What biaxial strain in the (0001) plane brings the phonon-limited electron mobility at 300 K of SrAlGeH (P3m1) to 199.9 cm²/(V s), within 4.0 cm²/(V s)? This was settled by calculations with PBEsol, using Quantum ESPRESSO. Mobilities combine HSE06 bands (VASP) with GGA electron–phonon couplings (Quantum ESPRESSO). Only -1, 0, +1 and +2 % are available as settings for these runs.

First, a run at 0 % was made, giving 174.1 cm²/(V s). Too low a value was obtained, and one run does not show which way to go. A second run at +2 % gave 237.4 cm²/(V s). From a straight line through the last two runs, the target is expected at about +0.8 %. The closest available setting is +1 %, and it gave 202.0 cm²/(V s). This lies within the tolerance, and the search was stopped after three runs.